The task is to find, among 9 crystals of space group Amm2, a crystal whose density lies within 0.20 g/cm³ of 8.87 g/cm³. Candidates are calculated one after the other with SevenNet-l3i5 in SevenNet. The table below gives the known mean atomic mass of each candidate.

```
candidate,mean atomic mass (u)
ZrRuPb2O6,70
TiCoSi4,37
BaSrTi2O6,42
Cu4AgAu3Sn4,119
Zr2HfRuN2,82
Nb7WCN5,65
MgZn2CdSe4,73
HfTi3S7O,47
CoPtB2,69
```

For crystals of space group Amm2, earlier results indicate that the mean atomic mass and the density tend to rise together: a higher mean atomic mass mostly means a higher density. The choice of candidates follows this. The first result is that of CoPtB2: 12.02 g/cm³. The result is too high. Turning to a lower mean atomic mass, the next candidate is BaSrTi2O6 (42 u), which gives 5.34 g/cm³. With the value too low, a candidate with a higher mean atomic mass follows. Nb7WCN5, whose mean atomic mass is 65 u, gives 8.89 g/cm³. With this, the search has found the crystal it was looking for after three runs.